## Locating a target elastic constant C11 for Al (fcc) by scanning the pressure

Using Quantum ESPRESSO at the PBEsol level, we search for the pressure that brings the elastic constant C11 of Al (fcc) to 185.57 GPa within 3.00 GPa. The accessible settings are limited to 0, 2.5, 5 and 10 GPa.

Starting from 0 GPa, the result is 121.89 GPa.
With the first run at an extreme setting falling short of the target, the search continues only toward the remaining side. At 5 GPa, the value is 154.08 GPa.
Next comes 10 GPa, the setting closest to the linear estimate of about 9.9 GPa. It gives 184.41 GPa.
This lies within the tolerance of the target, so the search ends after three runs.